Crystals of space group Imm2 screened for a target bulk modulus

The task is to find a crystal among 9 crystals of space group Imm2 whose bulk modulus is 256.5 GPa. A deviation of 5.0 GPa is allowed. We calculate one candidate after another with MACE-MPA-0 in MACE. The table below lists the mean nearest-neighbour distance of each candidate from earlier calculations.

| candidate | mean nearest-neighbour distance (Å) |
|---|---|
| Fe3CoB4 | 1.948 |
| FeNiRuSi6 | 2.347 |
| AlGa2Sb3 | 2.682 |
| AlGa2As3 | 2.477 |
| Si4SnPbC4 | 2.036 |
| MgZn4S5 | 2.367 |
| Nb2AsP | 2.549 |
| Zn4CuO5 | 1.993 |
| AlGa2P3 | 2.380 |

The choice is guided by earlier results for crystals of space group Imm2. In those, the mean nearest-neighbour distance and the bulk modulus mostly move in opposite directions. A larger mean nearest-neighbour distance therefore points to a lower bulk modulus.

The first calculation is for Nb2AsP. It gives 196.9 GPa.

The last result is too low. We therefore try FeNiRuSi6, whose mean nearest-neighbour distance of 2.347 Å is smaller. This gives 154.6 GPa.

Here the rule of thumb does not hold. The result for FeNiRuSi6 went the wrong way. The mean nearest-neighbour distance is not the only thing that counts. We try further candidates. We are below the target. Next is Fe3CoB4, with a smaller mean nearest-neighbour distance of 1.948 Å. Its result is 253.3 GPa.

This is the crystal we were looking for. The search stops here.